**Adjustment of pressure to set the lattice parameter a of ZnPbTe2 (R-3m)**

Question: at which pressure does the lattice parameter a of ZnPbTe2 (R-3m) reach 4.3260 Å, within 0.0020 Å? The answer is obtained from SevenNet-0 calculations in SevenNet 0.13.0. Calculations are available only at 0, 0.5, 1 and 1.5 GPa.

An initial calculation at 1.5 GPa gives 4.3115 Å.

It is known that pressure usually shortens the lattice parameters. As the value so far is too low, the search continued with 0.5 GPa. The result was 4.3402 Å.

By a linear estimate from the two latest runs, the target lies at about 0.99 GPa. The run is made at 1 GPa, the nearest possible setting, and gives 4.3257 Å.

This meets the target within the tolerance. No further runs were made.